At which share of N replaced by P does the volume per atom of GaN (rock salt) come to 9.544 Å³, within 0.400 Å³? I used MACE-MPA-0 calculations in MACE 0.3.16 to find out. Calculations are possible at 0, 25, 50, 75 and 100 % only, and at no other setting.

My first run was at 75 %, and the result is 15.038 Å³.

The value is too high. With a single run the direction is not yet clear, so I tried 25 % next, which gives 11.783 Å³.

Not yet far enough, though in the right direction. At 0 % the result is 9.694 Å³.

I accepted this value, since it lies within the tolerance, and made no further runs.